I searched for the number of layers that gave MoS2 (P6_3/mmc) an ionisation energy of 5.406 eV within 0.040 eV, calculating each setting with r2SCAN+rVV10 in VASP. All structures had been relaxed with PBE+D3(BJ) first, and the calculations here were done on those. I was limited to runs at 1, 2, 3 and 5 layers, so no intermediate settings were tried.

At 3 layers, the first result was 5.513 eV.

This was too high. With only one result I could not tell which way to move, so the second run was at 5 layers, giving 5.425 eV.

With that run inside the tolerance, the search was complete after two runs.